# Finding the strain along [0001] under uniaxial stress that gives WC (WC type) the wanted Drude plasma energy

Let's find, for WC (WC type), the strain along [0001] under uniaxial stress at which the Drude plasma energy is 3.09 eV, allowing 0.02 eV either way. The calculations are done with PBEsol in VASP 6.6.1. Our options for the calculation are -2.4, -1.2, 0, +1.2 and +2.4 %. Any answer has to be one of these.

At -1.2 %, the first calculation comes out at 3.42 eV. That's too high, and from one run we can't tell which way to move, so the next run is at +1.2 %. It gives 3.15 eV. The last step helped, but only partly, so we push on to +2.4 % and get 3.09 eV. So we are within the tolerance of the target and can stop here.